Out of 8 crystals of four elements, I wanted one whose maximum atomic spin moment came to 0.535 μB within 0.020 μB. I ran r2SCAN+D3(BJ)-ATM calculations in the unnamed code, one candidate after another.

For each candidate, the volume per atom from earlier calculations is shown in the table.

```
candidate   structure  volume per atom (Å³)
ReMo3Se3S5       P3m1                19.139
In2CuSnO6       P-6m2                12.410
ReW3Se3S5        P3m1                19.186
HfTiV2O8         Imm2                10.637
VWSeS3           P3m1                18.503
Ba2LaRuO6         P-1                15.586
VW3Se2S6         P3m1                18.695
Sr2CaRu3O9     P4/mmm                12.003
```

In earlier results for crystals of four elements, the maximum atomic spin moment was mostly smaller when the volume per atom was larger, which I used to pick the next candidate.

My first pick was VWSeS3, with a result of 0.888 μB. Since the value was too high, I went for ReMo3Se3S5, with a larger volume per atom of 19.139 Å³. It came out at 0.531 μB. Since that was close enough to 0.535 μB, this crystal was the one sought.